Calculations with LDA in SIESTA were made, one candidate at a time, to find which of 14 crystals that contain molybdenum reached a formation energy of -0.3873 eV/atom, within 0.0400 eV/atom.

The table below gives the mean atomic mass of every candidate, which was known beforehand.

```json
[
  {"candidate": "MoN (P6_3/mmc)", "mean atomic mass (u)": 54.98},
  {"candidate": "Mo4TeSe4S3 (Pm)", "mean atomic mass (u)": 76.96},
  {"candidate": "WMoTe4 (Pmmn)", "mean atomic mass (u)": 131.70},
  {"candidate": "TaMoTe2Se2 (P-6m2)", "mean atomic mass (u)": 115.01},
  {"candidate": "ZrMo2N3 (P6_322)", "mean atomic mass (u)": 54.19},
  {"candidate": "WMo3 (P2/m)", "mean atomic mass (u)": 117.92},
  {"candidate": "Mo4Te3Se5 (Pm)", "mean atomic mass (u)": 96.79},
  {"candidate": "NbMo3Te8 (P-6m2)", "mean atomic mass (u)": 116.80},
  {"candidate": "PtMo (Pmma)", "mean atomic mass (u)": 145.52},
  {"candidate": "TiMoSi4 (P4/mmm)", "mean atomic mass (u)": 42.69},
  {"candidate": "MoSeS (P3m1)", "mean atomic mass (u)": 68.99},
  {"candidate": "AlRu2Mo (Heusler)", "mean atomic mass (u)": 81.27},
  {"candidate": "ReMoSe3S (P3m1)", "mean atomic mass (u)": 91.86},
  {"candidate": "Pd2Mo (Immm)", "mean atomic mass (u)": 102.93}
]
```

Earlier results for crystals that contain molybdenum showed that those with a higher mean atomic mass mostly had a higher formation energy, and this guided the choice of candidates. Starting with MoSeS, the formation energy was found to be -0.9811 eV/atom. The result was too low. A candidate with a higher mean atomic mass was therefore chosen, TaMoTe2Se2 at 115.01 u, and it gave -0.4103 eV/atom. It was thus the crystal the search had aimed at, and no further candidates were examined.